**The pressure at which RuPbBi2O6 (Pmm2) reaches a given density**

The runs below search for the pressure that gives RuPbBi2O6 (Pmm2) a density of 9.6 g/cm³, allowing 0.1 g/cm³ either way. They were done with PBEsol in the unnamed plane-wave code. The settings covered by the runs are 0, 4, 8 and 12 GPa. No other settings can be checked with this data.

Starting at 4 GPa, the calculation gives 9.2 g/cm³. At this point the value is too low. The search continues on the side given by the fact that pressure raises the density, which leads to 8 GPa and a result of 9.6 g/cm³. This is within the tolerance, and the search ends after two runs.